Solving for biaxial strain in the (001) plane: the density of TaNbP2 (Imm2)

Which biaxial strain in the (001) plane yields a density of 8.61 g/cm³ (within 0.01 g/cm³) for TaNbP2 (Imm2)? We answer with PBE calculations in VASP 6.6.1. Runs are possible at -1.6, -0.8, 0, +0.8 and +1.6 %, and at no other setting.

The first run, at 0 %, gives 8.75 g/cm³. We know that stretching a crystal usually lowers its density. With the current value too high, this points to +0.8 %, which yields 8.67 g/cm³. A linear estimate puts the target at about +1.40 %. The closest available setting is +1.6 %, which yields 8.61 g/cm³. This matches the target 8.61 g/cm³ within the tolerance, so no further run is needed. The search uses three runs.